**Finding the strain along [100] under uniaxial stress that gives AlBP2 (P-4m2) a chosen transverse strain**

This search looks for the strain along [100] under uniaxial stress that gives AlBP2 (P-4m2) a transverse strain of −0.439 %. The tolerance is 0.040 %. Each run uses PET-OMAD-S in UPET. The search is limited to -2, -1, +1 and +2 %. Runs cannot be made at any other setting.

First run: at −1 %, the value is 0.199 %. So far the result is too high. Since a crystal that is stretched in one direction usually shrinks across it, the search moves to +2 %. That run gives −0.418 %. That is close enough to −0.439 %. No further runs are needed.